## Status of the search among crystals that contain titanium for a wanted electronic permittivity

My aim is a crystal among 12 crystals that contain titanium with an electronic permittivity of 5.63, give or take 0.09. I run PBE calculations in VASP 6.6.1 for one candidate after another. Here are the known values of the band gap for the candidates, taken from earlier calculations.

<table>
<tr><th>candidate</th><th>band gap (eV)</th></tr>
<tr><td>ZrTiO4 (I-4m2)</td><td>2.194</td></tr>
<tr><td>ZrTi2O6 (C222)</td><td>3.629</td></tr>
<tr><td>NaTi2BiO6 (R3)</td><td>2.783</td></tr>
<tr><td>CaLa2TiO6 (R-3)</td><td>3.171</td></tr>
<tr><td>NaLaTi2O6 (P4/mmm)</td><td>1.935</td></tr>
<tr><td>SrTi2SnO6 (P4mm)</td><td>1.188</td></tr>
<tr><td>Ti2SnPbO6 (R-3)</td><td>2.022</td></tr>
<tr><td>BaTiB2O6 (R-3)</td><td>2.449</td></tr>
<tr><td>Mg4TiN4 (P-43m)</td><td>2.291</td></tr>
<tr><td>KLaHfTiO6 (F-43m)</td><td>2.352</td></tr>
<tr><td>LiLaTi2O6 (P4/mmm)</td><td>1.985</td></tr>
<tr><td>SrCaTiSnO6 (I-4)</td><td>2.842</td></tr>
</table>

Earlier results for crystals that contain titanium indicate that the electronic permittivity tends to be lower when the band gap is larger, so I chose candidates with this in mind.

First I calculated ZrTi2O6, and the electronic permittivity is 3.32.

The value is below the target. I therefore chose ZrTiO4, with its smaller band gap of 2.194 eV, and got 5.59.

This crystal meets the target of 5.63, and I stopped the search here.